**Search over biaxial strain in the (001) plane for a target mean nearest-neighbour distance in GaIn3P4 (Cm)**

Calculations with PET-OMat-S in UPET were run to find the biaxial strain in the (001) plane that brought the mean nearest-neighbour distance of GaIn3P4 (Cm) to 2.492 Å within 0.001 Å. The available runs covered -1.5, -0.75, 0, +0.75 and +1.5 %, and nothing in between or beyond.

Run one was done at +1.5 % and gave 2.499 Å. It was known that stretching a crystal usually moves its atoms apart. As the current value was too high, the search moved to +0.75 %, which gave 2.492 Å. That value lay within the tolerance, and the search was closed.